For SiS2 (I-42d) I look for the share of S replaced by Se at which the lattice parameter a comes to 5.6885 Å, within 0.0200 Å, using PBE calculations in VASP. For this question I work with the settings 0, 25, 75 and 100 % only, because those are the ones at which a run can be done.

I begin at 100 %, which gives 5.9795 Å. My first run used a setting at one end of the range, and the value came out too high. That leaves settings on one side only, so I try 25 % next, which gives 5.7371 Å. If the value changed linearly, the target would be reached at about 10 %. The closest available setting is 0 %. It gives 5.6396 Å. The target 5.6885 Å lies between the results for 0 % and 25 %, which are neighbouring settings, but neither is close enough. The nearer of the two is 25 %, with 5.7371 Å. A straight line between them would reach the target at about 13 %.

The table below lists all the runs I have just described, in the order in which I made them.

| share replaced (%) | a (Å) |
|---|---|
| 100 | 5.9795 |
| 25 | 5.7371 |
| 0 | 5.6396 |